## Among lead-doped crystals, one with the right substitution energy

One by one, 11 lead-doped crystals can be calculated with MACE-MPA-0 in MACE. The question is which of them has a substitution energy of 1.967 eV, within 0.200 eV. The following table lists the change in volume per atom of the candidates, known from earlier calculations.

```
candidate	crystal structure	defect	change in volume (%)
La2Sb	I4/mmm	Pb-doped, cell of 30 atoms	0.7
WMoSi3Ge	P4mm	Pb-doped, cell of 24 atoms	5.0
GaAs	zinc blende	Pb-doped, cell of 32 atoms	2.3
InTe	rock salt	Pb-doped, cell of 32 atoms	0.9
TiTaSi2C4	P3m1	Pb-doped, cell of 32 atoms	2.7
Au5Sn	R32	Pb-doped, cell of 24 atoms	1.1
Al3AsP2	Imm2	Pb-doped, cell of 30 atoms	2.2
Al10WMo	P312	Pb-doped, cell of 36 atoms	1.7
LiCl	R-3m	Pb-doped, +1% biaxial strain in the (111) plane, cell of 32 atoms	2.1
GaB5As3P3	P3m1	Pb-doped, cell of 36 atoms	2.4
SiSn	P3m1	Pb-doped, cell of 24 atoms	0.4
```

A pattern from earlier results for lead-doped crystals helps here: those whose change in volume per atom is larger mostly have a substitution energy that is higher.

We begin with Pb-doped SiSn. Its substitution energy comes out as 0.559 eV. The result is too low. Aiming higher, we pick a candidate with a larger change in volume per atom, namely Pb-doped Au5Sn with 1.1 %, and obtain 0.359 eV. The value for Pb-doped Au5Sn moves the wrong way, showing that more than change in volume per atom matters. The search carries on. Since the result is too low, the search turns to Pb-doped LiCl, whose change in volume per atom is larger at 2.1 %. Its result is 3.191 eV. The last two results, taken along a straight line, suggest a change in volume per atom of about 1.7 %. Among the remaining candidates, Pb-doped Al10WMo with 1.7 % lies closest. Its result is 2.081 eV. That is close enough to the target to end the search, after four runs, with this crystal.